**Picking one of the films that contain chromium by its surface energy**

Which of 11 films that contain chromium has a surface energy of 0.411 J/m², within 0.070 J/m²? To find out, we calculate the surface energy for one candidate after another with PBEsol in VASP. For each candidate, the mean nearest-neighbour distance is known from earlier work, and the table below summarises it.

```
candidate	crystal structure	film	mean nearest-neighbour distance (Å)
Cr3Te2Se(11-20)	P-6m2	3.8 Å	2.59
CrGe(001)	P2_13	4.7 Å	2.26
MnCrTe2(11-20)	P-3m1	6.1 Å	2.66
Nb2Cr2CN(110)	P4mm	6.4 Å	2.01
CrSe(11-20)	NiAs type	3.7 Å	2.44
Cr2SbTe(11-20)	P-6m2	8.0 Å	2.66
CrAgTe2(11-20)	P-3m1	4.2 Å	2.68
NbCrO4(100)	I-4m2	7.7 Å	1.90
CrP2(100)	C2/m	7.1 Å	2.30
CrCuSe2(11-20)	R3m	5.5 Å	2.36
NbCrC(100)	P4/nmm	7.7 Å	2.00
```

Among films that contain chromium, a larger mean nearest-neighbour distance has mostly gone together with a lower surface energy in earlier results. We use this to choose the next candidate.

For CrCuSe2(11-20), the first candidate, the calculation yields 0.600 J/m². The target lies below this value. The next crystal should have a larger mean nearest-neighbour distance, and CrSe(11-20), at 2.44 Å, is chosen. Its result is 0.416 J/m². Since the result agrees with the target value, 0.411 J/m², within the tolerance, this is the crystal we wanted.